### Finding the pressure that gives Ge5Te4S (I4/mmm) a wanted lattice parameter c

Using PBE in VASP 6.6.1, we calculate the lattice parameter c of Ge5Te4S (I4/mmm) at several values of the pressure until it reaches 29.1360 Å, within 0.0300 Å. Calculations are available only at 0, 1, 2 and 4 GPa, so the answer has to be chosen from among these settings.

A first calculation at 1 GPa yields 29.3325 Å.

The result up to now is too high. It is known that pressure usually shortens the lattice parameters, so the setting should be changed in that sense, and we therefore try 2 GPa, obtaining 29.1519 Å. This meets the target of 29.1360 Å: at 2 GPa the result is 29.1519 Å, after two runs in all.